We want the strain along [100] under uniaxial stress at which NaLuC4 (Cm) has a transverse strain of 0.22 %, give or take 0.06 %. The runs below use PBE in CP2K. For this one, runs can be done at -2, -1, +1 and +2 % and nowhere in between.

At -2 % the result is 0.55 %.

At this point the result is too high. The physics helps here: a crystal that is stretched in one direction usually shrinks across it. So +1 % is the sensible next step, and it returns -0.29 %.

Fitting a straight line to the last two runs suggests -0.8 %. The closest setting on offer is -1 %, and the result is 0.23 %.

The result is within the tolerance around the target, which ends the search after three runs.